**Finding a crystal with the wanted transverse speed of sound among crystals of three elements**

This page records a search among 11 crystals of three elements for a transverse speed of sound of 2.27 km/s (tolerance 0.05 km/s). Calculations were done one by one with PET-OMat-S in UPET 0.3.1.

The volume per atom of each candidate is already known from earlier calculations, and I list it in the table below.

| candidate | structure | volume per atom (Å³) |
|---|---|---|
| ScAlAs2 | P3m1 | 26.2 |
| Co6NiIr | P-6m2 | 11.4 |
| BeCd3O4 | I-42m | 13.7 |
| ScFeRh | Imma | 15.5 |
| TiCo2W | P4/mmm | 13.1 |
| LaMg2Pd9 | R-3m | 18.0 |
| ZnNiPt2 | C2/m | 14.1 |
| CrCoGe2 | P2_1 | 13.2 |
| ZrNiH2 | Cmmm | 8.9 |
| FeRu2Sn | Heusler | 15.1 |
| Co5Ag6Au | P3m1 | 15.1 |

Among crystals of three elements, a larger volume per atom has mostly gone with a lower transverse speed of sound in earlier results, so I let that guide which candidate to try.

I started with ZnNiPt2, which gives 2.12 km/s. Below the target, so I went to a smaller volume per atom. TiCo2W (13.1 Å³) gives 2.25 km/s. This crystal is the match, and the search is finished after two runs.